**Which of the crystals of space group Cmce has the desired maximum atomic spin moment?**

One at a time, 12 crystals of space group Cmce are examined with PBE in VASP to find a crystal whose maximum atomic spin moment comes to 3.9 μB, within 0.1 μB.

Each candidate's volume per atom is known from earlier work of this kind and is shown in the following table.

```
candidate,volume per atom (Å³)
Mn2Sn2Pb,21.18
Hf2Fe3Si2P2,13.13
K3Mn2Tl,39.82
Ba2SrNiP3,28.09
Ba2Ga4Ni5,18.39
Ba3CrAs3,32.94
VMnAlSn2,17.73
Ba3MnSb3,38.98
V2GaSn2,17.94
Ba3FeSb3,38.26
Sr3NiBi3,34.97
Sr3VBi2Sb,36.16
```

For crystals of space group Cmce, earlier work suggests a general tendency: where the volume per atom is larger, the maximum atomic spin moment is mostly larger as well. The search makes use of this.

1. Beginning with V2GaSn2, the maximum atomic spin moment is found to be 0.0 μB.
2. The last result lies below the target, which points to a crystal with a larger volume per atom. Ba3MnSb3, at 38.98 Å³, produces 3.7 μB.
3. With the value below the target, K3Mn2Tl is chosen for its larger volume per atom of 39.82 Å³. Its result is 3.9 μB.

K3Mn2Tl, with 3.9 μB, is the crystal sought, found after three runs.